Screening crystals of space group Fmm2 for a target minimum direct gap

The search covers 9 crystals of space group Fmm2 and looks for a minimum direct gap of 2.84 eV, allowing 0.10 eV. Candidates are calculated singly with vdW-DF-cx, using SIESTA. The following table lists the known mean atomic mass of each candidate.

```
candidate     mean atomic mass (u)
MgZnO2                       30.42
Rb2Hf2Au2PN3                 99.49
Rb2Ti2Au2PN3                 73.36
InB2N3                       29.74
AlB2N3                       15.10
BN                           12.41
ScB2N3                       18.10
In2B3N5                      33.21
Rb2Zr2Au2PN3                 82.03
```

For crystals of space group Fmm2, a higher mean atomic mass has mostly been found together with a smaller minimum direct gap in earlier results. The search uses this to decide which candidate to calculate next.

The search starts with Rb2Zr2Au2PN3, and the calculation gives 0.74 eV.

The result falls short of the target, so the search moves to InB2N3, whose mean atomic mass of 29.74 u is lower. It gives 2.86 eV.

The result matches the target of 2.84 eV within the tolerance, so the search stops with this crystal.